## Search for a target longitudinal speed of sound among crystals of three elements

Aim: find which of 8 crystals of three elements reaches a longitudinal speed of sound of 2.7 km/s, give or take 0.1 km/s. Method SCAN, program GPAW, one crystal at a time. Table of volume per atom for the candidates, taken from earlier calculations:

<table>
<tr><th>candidate</th><th>volume per atom (Å³)</th></tr>
<tr><td>Li3AuO (Pm-3m)</td><td>12.23</td></tr>
<tr><td>Na3AuO (Pm-3m)</td><td>18.61</td></tr>
<tr><td>CaLiH3 (cubic perovskite)</td><td>9.38</td></tr>
<tr><td>ZnBeS2 (P-4m2)</td><td>16.82</td></tr>
<tr><td>HfNiSi (half-Heusler)</td><td>15.66</td></tr>
<tr><td>ZrPtGe (half-Heusler)</td><td>19.07</td></tr>
<tr><td>HfNiGe (half-Heusler)</td><td>16.10</td></tr>
<tr><td>Rb3AuO (Pm-3m)</td><td>33.20</td></tr>
</table>

For crystals of three elements, earlier results suggest that the longitudinal speed of sound is mostly lower where the volume per atom is larger. I pick candidates on that basis. First candidate: CaLiH3. Its longitudinal speed of sound comes out as 8.4 km/s. Too high, so next a crystal with a larger volume per atom: Rb3AuO, at 33.20 Å³. It gives 2.7 km/s. That is the one. I stop here.